Using PBEsol in the unnamed code, we compute the density of states near the Fermi level of 12 crystals that contain ruthenium one by one until a candidate reaches 0.193 states/eV per atom within 0.040 states/eV per atom. For each candidate, the mean nearest-neighbour distance is known from earlier calculations, as the following table shows.

```
candidate   structure  mean nearest-neighbour distance (Å)
AlCuRu2       Heusler                                2.556
Ba2ScRuO6       Fm-3m                                2.148
RuMo            P-3m1                                2.667
Ba2CeRuO6       Fm-3m                                2.195
AlCoCuRu         P4mm                                2.475
Al4CoNiRu2     I4/mmm                                2.520
IrRu            P-3m1                                2.649
TaRu3        P6_3/mmc                                2.691
CoIr2Ru            Cm                                2.598
RuO2           rutile                                1.933
PdRu            P-3m1                                2.626
RuB2             Pmmn                                1.928
```

Among crystals that contain ruthenium, earlier results indicate that the mean nearest-neighbour distance and the density of states near the Fermi level mostly rise together, with a larger mean nearest-neighbour distance pointing to a higher density of states near the Fermi level. This guides the search.

The search begins with Ba2CeRuO6, which yields 0.396 states/eV per atom.

The value exceeds the target. We therefore choose Ba2ScRuO6, whose mean nearest-neighbour distance is smaller at 2.148 Å, and obtain 0.288 states/eV per atom.

The result lies above the target, which points to RuO2 with its smaller mean nearest-neighbour distance of 1.933 Å. It yields 0.582 states/eV per atom.

Contrary to the rule of thumb, RuO2 takes the value further from the target. The mean nearest-neighbour distance evidently does not decide the outcome alone, and the search goes on. A smaller mean nearest-neighbour distance should lower the result, so we calculate RuB2, with 1.928 Å, and find 0.215 states/eV per atom.

This crystal fulfils the criterion, which concludes the search.